**MnFeAs (P-62m): finding the share of Fe replaced by Ru that gives a chosen maximum atomic spin moment**

At what share of Fe replaced by Ru does the maximum atomic spin moment of MnFeAs (P-62m) reach 3.320 μB, within 0.030 μB? Calculations with PBE in GPAW 26.7.0 answer this question. The settings open to calculation are 0, 33.3, 66.7 and 100 %.

At 100 %, the calculation yields 3.516 μB. The opening run sat at one end of the range of settings. Its value is too high. This leaves only the settings on one side. The search continues with 33.3 %, which yields 3.160 μB.

The last two runs define a straight line. It meets the target at roughly 63 %, so the next run is at 66.7 %. The value is 3.338 μB. This lies within the tolerance. The search ends here.